**Screening crystals that contain phosphorus by minimum direct gap**

Which of 10 crystals that contain phosphorus has a minimum direct gap of 1.60 eV, to within 0.05 eV? The minimum direct gap is calculated for one candidate at a time, with HSE06 in VASP 6.6.1. The crystal structures had been relaxed with PBE before these calculations were carried out. The table below lists the mean atomic mass of each candidate, which is already known.

```
candidate  structure  mean atomic mass (u)
B2PN             R3m                 16.65
In6AsP5         P3m1                 76.56
Ga2AsP           R3m                 61.34
Sr2HgP2         Ibam                 87.56
Zn2PbAsP        P4mm                 88.77
AlGaInP3        P3m1                 50.74
Al5As4P          R3m                 46.56
Al4AsP3        P-43m                 34.47
NaLaPI        P4/mmm                 79.94
Sc2BeP2Se      P-6m2                 39.97
```

In earlier results for crystals that contain phosphorus, crystals with a higher mean atomic mass have usually had a smaller minimum direct gap. The search makes use of this trend. The search begins with Zn2PbAsP, for which the result is 1.17 eV. The value lies below the target, and the next choice is therefore In6AsP5, with a lower mean atomic mass of 76.56 u. Its result is 0.94 eV. Contrary to the rule of thumb, In6AsP5 takes us further from the target. Clearly the mean atomic mass does not decide everything, but we carry on. Since the value is too low, we try Al5As4P, whose mean atomic mass is lower at 46.56 u. The result is 2.72 eV. From a straight line through the two most recent results, we need a mean atomic mass of about 65.44 u. Ga2AsP, with 61.34 u, is the closest of the remaining candidates and gives 1.63 eV. That matches the target of 1.60 eV within the tolerance, and the search is complete after four runs.